I wanted to find which of 9 crystals that contain palladium has a density of states near the Fermi level of 0.41 states/eV per atom, within 0.04 states/eV per atom, calculating the density of states near the Fermi level for one candidate at a time with PBEsol in GPAW. From earlier calculations I already have the volume per atom for every candidate, as shown in the following table.

<table>
<tr><th>candidate</th><th>structure</th><th>volume per atom (Å³)</th></tr>
<tr><td>Al3GaPd2</td><td>Fmm2</td><td>16.0</td></tr>
<tr><td>HfPd2Si2</td><td>I4/mmm</td><td>15.5</td></tr>
<tr><td>PdIrGe</td><td>P4/nmm</td><td>15.4</td></tr>
<tr><td>FePd2Ir</td><td>Heusler</td><td>14.1</td></tr>
<tr><td>Ni2AuPd</td><td>I-4m2</td><td>13.3</td></tr>
<tr><td>Mg2ZnPd</td><td>P4/mmm</td><td>16.3</td></tr>
<tr><td>FePdPt2</td><td>P4/mmm</td><td>14.3</td></tr>
<tr><td>CoPdGe</td><td>P4/nmm</td><td>13.3</td></tr>
<tr><td>InPdSi</td><td>I4mm</td><td>17.5</td></tr>
</table>

I guide the choice by a trend seen in earlier results for crystals that contain palladium: those with a larger volume per atom mostly have a lower density of states near the Fermi level. Starting candidate: FePd2Ir, result 1.44 states/eV per atom. The result is above the target. Next came InPdSi, with a larger volume per atom of 17.5 Å³, which gave 0.41 states/eV per atom. This is the crystal the search was meant to find, and no further candidates need checking.